Calculations with PBEsol in VASP 6.6.1 are used to find the pressure that brings the volume per atom of BiSbO4 (Cmmm) to 13.9 Å³ within 0.1 Å³. Only the following settings can be evaluated: 0, 4, 8 and 12 GPa.

At 12 GPa, the initial run gives 13.4 Å³. At this stage the result is too low. It is known that pressure lowers the volume per atom. The search therefore moves to 4 GPa, where the value is 13.9 Å³. The result is close enough to the target, and the search stops after two runs.